The mean nearest-neighbour distance of crystals of space group Cm and the search for a target value

Which of 10 crystals of space group Cm has a mean nearest-neighbour distance of 2.100 Å, within 0.030 Å? To answer this, candidates are calculated one after another with PET-OMAD-S in UPET. Each candidate's mean atomic mass is known in advance and is given in the following table.

| candidate | mean atomic mass (u) |
|---|---|
| SiSnC | 52.94 |
| Ge4SnTe5 | 104.72 |
| Zn2Cd2Te3S | 96.30 |
| Sc3Zn2Ga3CdO12 | 37.10 |
| Ta5WN3 | 125.62 |
| Y2HfTiO7 | 46.92 |
| Hf2Ti3VN6 | 52.96 |
| SbAsTe2S | 96.79 |
| In8AsP7 | 75.64 |
| Sc4AlInSb6 | 87.68 |

Earlier results for crystals of space group Cm show that those with a higher mean atomic mass mostly have a larger mean nearest-neighbour distance. This was used to guide the choice of the next candidate. Zn2Cd2Te3S is calculated first, with a result of 2.547 Å. Too high, so a crystal with a lower mean atomic mass is tried: Hf2Ti3VN6, at 52.96 u, which gives 2.083 Å. Hf2Ti3VN6 reaches the target with 2.083 Å, and the search stops after two runs.